This section determines, by PBE calculations in GPAW 26.7.0, the share of P replaced by As for which the lattice parameter a of GeP (single layer) is 3.710 Å, within 0.008 Å. No settings other than 0, 33.3, 50, 83.3 and 100 % are accessible to calculation.

At 83.3 %, the first run yields 3.791 Å. With the value too high and the trend unknown, the next run is placed at 100 %, giving 3.819 Å. A straight line through the last two runs reaches the target at about 35 %. The nearest available setting, 33.3 %, gives 3.713 Å. This satisfies the tolerance. In total the search comprised three runs.